Which of the crystals that contain palladium has the wanted shear modulus

We look among 10 crystals that contain palladium for one whose shear modulus is 16.41 GPa, to within 2.00 GPa. Each candidate is calculated separately with PET-OMat-S in UPET 0.3.1. Earlier calculations give the volume per atom for each candidate, as follows.

| candidate | structure | volume per atom (Å³) |
|---|---|---|
| Co2NiPd2 | R3m | 12.8 |
| NiPd2RuSi4 | Pm | 13.9 |
| HfPdSi2 | Pmc2_1 | 16.3 |
| Pd3W3SiGe2 | P-6 | 15.2 |
| NiPd3Pt4Si8 | Pm | 14.9 |
| FeNi4Pd2 | C2/m | 12.1 |
| Ni3Pd | Cmmm | 12.0 |
| Pd8Si3Ge | Pm | 14.7 |
| CoPd3Si4 | Pm | 14.2 |
| Ca2CdPd | Amm2 | 27.0 |

Earlier results on crystals that contain palladium link the two properties. Where the volume per atom is larger, the shear modulus is mostly lower, and this guides which candidate to try. NiPd2RuSi4 first. Its shear modulus is 74.88 GPa. The result is above the target, so we move to a larger volume per atom. HfPdSi2 has 16.3 Å³ and gives 39.60 GPa. Since that is too high, we pick a crystal with a larger volume per atom, namely Ca2CdPd at 27.0 Å³. It gives 15.75 GPa. So this is the crystal we were looking for.